Among 12 crystals of space group P3, a crystal with an effective electron mass of 0.168 mₑ, within 0.020 mₑ, is sought. Each candidate is calculated in turn with PBEsol using Quantum ESPRESSO 7.5.

For each candidate, the band gap from previous calculations is given in the table below.

```
candidate,band gap (eV)
Si3SnO8,3.44
Na6S5O,0.89
Si3GeO8,4.70
Si2GeSnO8,2.91
MgZn4CdO6,0.86
Na6SO5,1.36
Na4TeSeO6,3.46
CsRbNa2Be2F8,6.27
Si3Ge3N8,3.20
Sc2AlGa3PN5,2.30
BaLi2MgAsPO8,4.41
Na3S2O,1.05
```

Among crystals of space group P3, those with a larger band gap have mostly had a larger effective electron mass in earlier results, and the search uses this as a guide.

The first candidate is Na3S2O, with a calculated effective electron mass of 0.309 mₑ. This is above the target, so the next candidate has a smaller band gap: MgZn4CdO6, with a band gap of 0.86 eV. It gives 0.163 mₑ. The search ends here, since this crystal meets the target within the tolerance.